### Searching crystals with the rock-salt structure for a given Young's modulus

Among 9 crystals with the rock-salt structure, I looked for one with a Young's modulus of 235.7 GPa, give or take 3.0 GPa. Each candidate was calculated separately with PBEsol in SIESTA 5.4.2. Earlier calculations give the following volume per atom for the candidates:

\begin{tabular}{lr}
\hline
candidate & volume per atom (Å³) \\
\hline
ZrSi & 19.11 \\
SiSb & 22.16 \\
BaO & 20.98 \\
BaTe & 41.83 \\
SrTe & 36.12 \\
CrN & 8.53 \\
MgTe & 26.37 \\
LaAs & 28.65 \\
CaTe & 31.46 \\
\hline
\end{tabular}

Earlier results for crystals with the rock-salt structure show that a larger volume per atom mostly goes with a lower Young's modulus, so that's a useful guide for picking the next candidate.

The first calculation is for LaAs. It gives 109.1 GPa. Too low means going to a smaller volume per atom. For CrN (volume per atom 8.53 Å³) the result is 237.2 GPa. This crystal fits 235.7 GPa, which means the search is over after two runs.